# Setting biaxial strain in the (001) plane so that Zr2Ni (I4/mcm) has the wanted in-plane stress

Which biaxial strain in the (001) plane gives Zr2Ni (I4/mcm) an in-plane stress of 1.1 GPa, within 0.2 GPa? Each run is an EAM calculation in LAMMPS. The available settings are -1.6, -0.8, +0.8 and +1.6 %, and no runs can be made at other values.

At +1.6 % the calculation gives 2.2 GPa. The value so far is too high. Since more stretching needs more tensile stress, the next setting is -0.8 %, which gives -1.3 GPa. From a linear estimate, the target lies at about +0.85 %. Running the nearest setting, +0.8 %: 1.1 GPa. This is within the tolerance, so the search ends.